From a set of 10 crystals that contain palladium, a crystal with a longitudinal speed of sound of 5.147 km/s, allowing a deviation of 0.050 km/s, is to be found. Each candidate is calculated individually in MACE at the MACE-MPA-0 level. The following table lists the volume per atom of every candidate, as known from earlier calculations.

```
candidate   structure  volume per atom (Å³)
FeNiPdIr         Pmmm                  13.4
Fe2Co2Pd          R3m                  12.6
PdPt5Si5Ge       Pmm2                  14.7
Ni3PdSi8         Cmmm                  14.3
Ni5Pd            P2/m                  11.8
PdPtSe4        P2_1/c                  20.1
Ni2Pd          I4/mmm                  12.5
CdPdO2           Pmna                  14.5
Fe2PdRu        P4/mmm                  13.7
Ni2PdPt        P4/mmm                  13.3
```

In earlier results for crystals that contain palladium, the longitudinal speed of sound is mostly lower when the volume per atom is larger. The selection of candidates is based on this. A first calculation is made for PdPtSe4, yielding 3.688 km/s. The last result falls short of the target. A candidate with a smaller volume per atom is therefore calculated: PdPt5Si5Ge (14.7 Å³), which yields 4.659 km/s. A linear estimate from the last two results places the target near a volume per atom of 12.0 Å³. The closest remaining candidate is Ni5Pd, at 11.8 Å³, which yields 5.808 km/s. From the last two results, a linear estimate points to a volume per atom of roughly 13.5 Å³. Among those left, FeNiPdIr is closest with 13.4 Å³. It returns 5.149 km/s. The search ends here, since this crystal reaches the target of 5.147 km/s within the tolerance after four runs.